For TiPd2IrSi4 (Pm) I look for the biaxial strain in the (001) plane at which the in-plane stress comes to −5.6 GPa, within 0.5 GPa, using PBEsol calculations in VASP 6.6.1. My calculations are limited to the following settings: -2, -1, +1 and +2 %.

The first run, at −1 %, gives −2.8 GPa.

Since the value is too high and more stretching needs more tensile stress, I shift to −2 %. The result there is −5.6 GPa.

That is within the tolerance, so I stop here.